Among 10 crystals that contain oxygen, the one with a minimum direct gap of 5.179 eV, within 0.200 eV, is sought. The minimum direct gap is calculated for one candidate at a time with G0W0@PBEsol in VASP 6.6.1. Prior to these calculations, all structures had been relaxed with r2SCAN.

For all candidates, the mean atomic mass is available beforehand. The values are listed below.

```
candidate	structure	mean atomic mass (u)
InCu7O4	C2/m	52
LaAl2BiO6	P4/mmm	50
NaBiO3	R3c	56
VBO4	I-4	21
Ba2TiSiO6	Fm-3m	45
BaZrAl2O6	P4/mmm	38
TiO2	P4_2/mnm	27
LaNbO4	I4_1/a	49
BaSrTi2O6	Cm	42
Al2O3	Cmcm	20
```

The choice of the next candidate was guided by earlier results for crystals that contain oxygen, according to which the minimum direct gap mostly falls as the mean atomic mass rises. The first candidate is LaAl2BiO6, for which a minimum direct gap of 4.575 eV is obtained. A crystal with a lower mean atomic mass is required because the result lies below the target. Ba2TiSiO6, with a mean atomic mass of 45 u, is calculated next and gives 3.935 eV. Contrary to the expected trend, the value for Ba2TiSiO6 lies further from the target. This shows that the mean atomic mass is not the only relevant factor, and further candidates are calculated. Since the value is too low, the search moves to a lower mean atomic mass. For BaZrAl2O6, with 38 u, 3.665 eV is obtained. The result for BaZrAl2O6 moved away from the target, contrary to the rule of thumb, so the mean atomic mass alone does not determine the outcome. The search is continued. As the value falls short of the target, a candidate with a lower mean atomic mass is chosen, namely VBO4 (21 u), which yields 5.312 eV. As this value lies within the tolerance of the target, the search among the crystals was concluded with this candidate.